Which of 12 crystals of space group R3m has a Young's modulus of 108 GPa, within 3 GPa? Candidates are calculated one at a time, using LDA in CP2K. Known values of the mean nearest-neighbour distance, from earlier calculations, are as follows:

```
candidate	mean nearest-neighbour distance (Å)
ScZnInO4	2.01
ScSbSe3	2.69
ScInGeTe4	2.83
Ge4Te3Se	2.71
Bi2Te2Se	3.01
MgSnN2	2.02
GeSn2C	2.28
Al2SbAs	2.50
Ga7AsP6	2.34
Ge4TeSe3	2.65
Si7Sn3	2.43
Al3GaSbAs3	2.46
```

Among crystals of space group R3m, a larger mean nearest-neighbour distance mostly goes with a lower Young's modulus. Earlier results show this. The choice of candidate follows it.

The opening candidate, Ge4Te3Se, yields 79 GPa. The result is too low. Next is Al2SbAs, with a smaller mean nearest-neighbour distance (2.50 Å). It gives 92 GPa. A straight line through the last two results puts the target at a mean nearest-neighbour distance of about 2.24 Å. Of the remaining candidates, GeSn2C comes nearest, at 2.28 Å. It gives 107 GPa. This is the crystal sought. The search ends.